Goal: among 9 crystals of three elements, find one whose basal-plane lattice thermal conductivity at 300 K is 16.5 W/(m K) within 2.0 W/(m K). Calculations use PET-OMat-S+D3(BJ) in UPET, one crystal at a time. We already have the mean atomic mass for each crystal, listed below.

```
candidate  structure  mean atomic mass (u)
CaSb2O6        P-31m                 42.18
CsZnSb         P-6m2                106.68
LaYO3          P-6m2                 55.16
HfGeO4        I4_1/a                 52.52
ScInN2          P3m1                 46.95
NaNbS2      P6_3/mmc                 45.00
NaBeAs      P6_3/mmc                 35.64
Al2InN3        I-4m2                 35.13
LaSF          P4/nmm                 63.32
```

Earlier results show a trend for crystals of three elements. A higher mean atomic mass usually comes with a lower basal-plane lattice thermal conductivity at 300 K. We choose candidates with this in mind. The first candidate is LaYO3. Its basal-plane lattice thermal conductivity at 300 K comes out as 8.2 W/(m K). This is too low, so we pick a crystal with a lower mean atomic mass: HfGeO4, at 52.52 u. It gives 11.9 W/(m K). Below target. NaNbS2 has a lower mean atomic mass, 45.00 u, and gives 18.0 W/(m K). The result meets the target of 16.5 W/(m K), so this is our crystal.